For MgF2 (rutile), the aim is to find the biaxial strain in the (110) plane at which the mean nearest-neighbour distance comes to 2.012 Å, within 0.001 Å, using PBEsol calculations in the unnamed plane-wave code. Within this work, runs are possible at 0, +1, +2 and +3 % and at no other settings.

First, +2 % is tried, giving 2.006 Å. It is known that stretching a crystal usually moves its atoms apart. With the present value too low, the next run therefore uses +3 %, which yields 2.012 Å. Here the tolerance is met, and the search stops after two runs in total.